Target: a mean nearest-neighbour distance of 1.6890 Å (within 0.0006 Å) for AlBN2 (P-4m2). The biaxial strain in the (001) plane is varied and each setting is calculated with PBEsol in GPAW 26.7.0. The entries for this crystal cover -1.5, -1, -0.5 and 0 % and no other settings.

The search begins at 0 % with a result of 1.6932 Å.

The current result is too high, and stretching a crystal usually moves its atoms apart. The search therefore moves to -0.5 %. This gives 1.6891 Å.

The result meets the target of 1.6890 Å within the tolerance. The search is complete.